Problem: at which strain along [0001] under uniaxial stress does the density of Zn2TeSe (P3m1) reach 5.34 g/cm³, within 0.01 g/cm³? I answer this with PBE calculations in VASP 6.6.1. I can only carry out calculations at -3.6, -2.4, -1.2 and 0 % and at no other setting.

The first run, at 0 %, gives 5.27 g/cm³. With the value too low, I use the fact that stretching a crystal usually lowers its density and pick -1.2 % next. This gives 5.31 g/cm³.

A straight line through the last two runs reaches the target at about -2.1 %. The nearest available setting is -2.4 %, which gives 5.34 g/cm³. This satisfies the tolerance, so no further run is needed.